# Ir (hcp): choosing the biaxial strain in the (0001) plane to obtain a given density of states near the Fermi level

For Ir (hcp), the aim is a density of states near the Fermi level of 1.160 states/eV per atom, within 0.009 states/eV per atom, and the quantity to be varied is the biaxial strain in the (0001) plane. The calculations were carried out at the PBEsol level in CP2K. Calculations are, however, available only at -2, -1, 0, +1 and +2 %, so the answer must be drawn from these settings alone.

At −1 %, the calculation yields 1.071 states/eV per atom. The result lies below the target, but one run cannot indicate the direction to move. A second run at 0 % gives 1.115 states/eV per atom.

Drawing a straight line through the two most recent results, one expects the target at roughly +1.0 %. At +1 %, the nearest available setting, the value is 1.165 states/eV per atom. This agrees with the target of 1.160 states/eV per atom to within the tolerance, and the search ends after three runs.